**Candidates for a target Sommerfeld coefficient among crystals that contain rhodium**

Among 13 crystals that contain rhodium, one with a Sommerfeld coefficient of 0.90 mJ/(K²·mol of atoms), within 0.10 mJ/(K²·mol of atoms), is sought. Calculations use PBEsol+DMFT in w2dynamics, one candidate per run. Before these calculations, all structures had been relaxed with r2SCAN. The DMFT results are for the paramagnetic state at 600 K. Candidate maximum instantaneous d-shell moments from earlier calculations are tabulated below.

\begin{tabular}{lr}
\hline
candidate & max. instantaneous moment of a d shell (μB) \\
\hline
SrRhGe3 (I4mm) & 1.136 \\
PdRhO2 (R-3m) & 1.032 \\
Al3NiRh2 (P-3m1) & 1.104 \\
RhMo3 (Pm-3n) & 1.780 \\
V7Rh (Im-3m) & 1.904 \\
Rh2Ir (Immm) & 1.300 \\
Pt3Rh (P4/mmm) & 1.295 \\
Rh2Ru (Immm) & 1.627 \\
NbRh (P4/mmm) & 1.728 \\
V3Rh5 (Amm2) & 1.968 \\
RhSn (P2\_13) & 1.144 \\
RhSn2 (fluorite) & 1.108 \\
Li2GaRh (F-43m) & 1.087 \\
\hline
\end{tabular}

The choice of candidate follows a trend seen in earlier results for crystals that contain rhodium. There, a larger maximum instantaneous d-shell moment mostly comes with a larger Sommerfeld coefficient.

The search starts with Rh2Ru, which gives 2.59 mJ/(K²·mol of atoms). Since the value exceeds the target, Rh2Ir is chosen next for its smaller maximum instantaneous d-shell moment of 1.300 μB. Result: 2.90 mJ/(K²·mol of atoms). Contrary to expectation, the result for Rh2Ir moved away from the target. This shows that the maximum instantaneous d-shell moment does not account for everything. The search continues from here. To bring the value down, a crystal with a smaller maximum instantaneous d-shell moment is taken: PdRhO2, at 1.032 μB. Its result is 0.46 mJ/(K²·mol of atoms). From a straight line through the two latest results, the target corresponds to a maximum instantaneous d-shell moment of about 1.080 μB. The next candidate is Li2GaRh, at 1.087 μB, with a result of 0.78 mJ/(K²·mol of atoms). The result is below the target, so the next candidate has a larger maximum instantaneous d-shell moment: RhSn2, at 1.108 μB. It gives 0.91 mJ/(K²·mol of atoms). The target of 0.90 mJ/(K²·mol of atoms) is met by this crystal, and the search stops here.